Among 16 crystals that contain aluminium, one with a formation energy of -0.174 eV/atom is sought. The tolerance is 0.040 eV/atom. Candidates are calculated one after another with PBEsol in VASP.

The table shows the volume per atom for each candidate. These values were obtained in earlier calculations.

| candidate | volume per atom (Å³) |
|---|---|
| Al4GaSb5 (Imm2) | 29.20 |
| Y2Al2In3N7 (R3m) | 11.87 |
| YAl3Ni2 (P6/mmm) | 15.50 |
| AlH2F (P4/mmm) | 10.47 |
| Al5Ni2Ru3 (P2/m) | 12.65 |
| AlIn5P6 (Pmm2) | 24.47 |
| HfTa8AlC6 (P-6m2) | 12.98 |
| Al6Co2NiRu3 (Cmmm) | 12.38 |
| Zr2Al (P6_3/mmc) | 19.99 |
| Ga3AlN4 (P-43m) | 11.14 |
| Mg3Zn3Al4N8 (C2) | 11.18 |
| Al6Sb3As2P (P31m) | 25.52 |
| Al2Cu2S3O (Pm) | 14.91 |
| Al3Cu (P-3m1) | 14.76 |
| Ti3AlGe (Pm-3m) | 19.80 |
| Al8NiCuW2 (P4/mmm) | 17.31 |

The choice of candidates is guided by earlier results. For crystals that contain aluminium, those with a larger volume per atom mostly have a higher formation energy.

1. Candidate 1 is Al6Co2NiRu3, with a formation energy of -0.641 eV/atom.
2. The result is too low. So the search turns to a larger volume per atom. The choice is Ti3AlGe, at 19.80 Å³. Its result is 0.252 eV/atom.
3. The last two results define a straight line. It reaches the target at a volume per atom of about 16.26 Å³. YAl3Ni2 is nearest among those left, at 15.50 Å³, and it gives -0.672 eV/atom.
4. The straight line through the last two results points to a volume per atom of about 17.82 Å³. The next candidate is Al8NiCuW2, at 17.31 Å³. Its value is -0.153 eV/atom.

This value is close enough to the target. No further crystal is checked.